Candidates: 11 crystals of 5 elements. Target mean nearest-neighbour distance 2.63 Å ± 0.03 Å. One calculation per candidate, PBEsol, VASP.

Known mean atomic mass for all candidates:

```
candidate,structure,mean atomic mass (u)
Ba3NbGa3Si2O14,P321,43.2
Mn6ZnAgCN,P4/mmm,52.9
HfVNi4Pd2Ge4,I4mm,80.6
ZnHgSiSe2S2,C2,73.7
Sc4AlGa2BN8,P1,29.3
CsKY2Cd2N4,I-42m,63.1
AlIn4SbAs3P,P1,86.4
CsRbSnI4Br2,I-4m2,111.6
Sc2Al2GaInN6,C2,34.4
ScAlGaInSe6,R3,73.0
La3Y3TaNbSe14,P1,93.8
```

Among crystals of 5 elements, those with a higher mean atomic mass have mostly had a larger mean nearest-neighbour distance in earlier results, so the search uses mean atomic mass as a guide.

1. First candidate: Ba3NbGa3Si2O14. Mean nearest-neighbour distance: 1.86 Å.
2. This is too low, so the next candidate has a higher mean atomic mass: La3Y3TaNbSe14, with 93.8 u. It gives 2.67 Å.
3. Linear estimate puts the mean atomic mass at about 91.3 u, so AlIn4SbAs3P (86.4 u) is next. It gives 2.53 Å.

End of search, no crystal found. Bounds on mean atomic mass implied by the results and the guiding rule: 86.4 u to 93.8 u. No untried candidate lies inside these bounds. Closest: La3Y3TaNbSe14 (2.67 Å).